### The pressure required for a given band gap of Na8Ti3SnO12 (C2)

The aim is to establish the pressure for which the band gap of Na8Ti3SnO12 (C2) lies within 0.010 eV of 3.059 eV. To this end, runs at several settings were made with PBEsol in the unnamed plane-wave code. The available settings are restricted to 0, 2, 4 and 8 GPa, and no intermediate values can be computed.

The initial run is made at 8 GPa. It gives 3.171 eV. A value that is too high at the extreme setting used first confines the search to one side. Accordingly, the next run is made at 2 GPa and gives 3.033 eV.

A linear estimate from the last two results places the target near 3.1 GPa. The run is therefore made at 4 GPa, the closest setting available, and yields 3.083 eV. No available setting meets the tolerance. The results for 2 GPa and 4 GPa, which are neighbours, enclose the target of 3.059 eV, and linear interpolation between them places it at about 3.0 GPa. The nearest result is that of 4 GPa, namely 3.083 eV.

The table below records each run in the sequence in which it was performed.

| pressure (GPa) | band gap (eV) |
|---|---|
| 8 | 3.171 |
| 2 | 3.033 |
| 4 | 3.083 |